Identifying a crystal with a specified minimum direct gap among crystals that contain silicon

The aim is to find which of 14 crystals that contain silicon has a minimum direct gap of 1.2 eV, within 0.2 eV. The minimum direct gap is calculated for one candidate at a time with RPBE+D3 in GPAW 26.7.0. The calculations used crystal structures relaxed with PBEsol.

The table lists the mean atomic mass of the candidates, which is already available.

| candidate | structure | mean atomic mass (u) |
|---|---|---|
| SnSiO4 | P2_1/c | 35 |
| Si2GeSnO8 | Cmm2 | 31 |
| SiO2 | I-42d | 20 |
| CdSiCS | P3m1 | 46 |
| SiC | P6_3mc | 20 |
| SiCO4 | P2_1 | 17 |
| Si2SnO6 | C222 | 30 |
| SiO2 | P3_121 | 20 |
| CaCu2SiTe4 | I-42m | 88 |
| Si3GeO8 | C2/m | 24 |
| SiO2 | P3_221 | 20 |
| CdCu2SiTe4 | I-42m | 97 |
| ZnCu2SiTe4 | I-42m | 91 |
| Si3N4 | P6_3/m | 20 |

The choice was guided by earlier results for crystals that contain silicon, in which a higher mean atomic mass mostly comes with a smaller minimum direct gap.

For the first candidate, CdCu2SiTe4, the result is 0.5 eV.

The value is under the target. Next is CaCu2SiTe4, whose mean atomic mass is lower, at 88 u. The result is 1.3 eV.

This is the crystal being searched for, and the search ends after two runs.